Using SIESTA with PBE+U, the workflow calculates the mean nearest-neighbour distance of 14 crystals that contain fluorine one by one until it finds a value of 2.115 Å, within 0.020 Å. Each candidate's mean atomic mass is already known and serves as a guide. The values are listed below.

```
candidate,structure,mean atomic mass (u)
Rb3CrF6,I4/mmm,42.2
LiFeF4,I4_1/amd,23.1
RbKNiF6,F-43m,33.0
Na2LiFeF6,P-3m1,22.3
MnF2,rutile,31.0
ZrZnF6,Fm-3m,33.8
LiCrF4,I4_1/amd,22.5
CsNaMnF6,F-43m,36.1
CsMnF3,cubic perovskite,49.0
LiMnF4,I4_1/amd,23.0
NiF2,rutile,32.2
Cs2CuSbF6,P4/mmm,56.5
LiCoF4,I4_1/amd,23.6
Rb3YF6,I4/mmm,45.9
```

Earlier results for crystals that contain fluorine indicate that a higher mean atomic mass mostly goes with a larger mean nearest-neighbour distance, and the workflow uses this to choose among the candidates.

For LiCrF4, the first crystal calculated, the mean nearest-neighbour distance is 1.908 Å. Since the result lies below the target, a crystal with a higher mean atomic mass is taken next: CsNaMnF6, at 36.1 u, which gives 2.115 Å. The result matches the target of 2.115 Å within the tolerance, so the search stops with this crystal.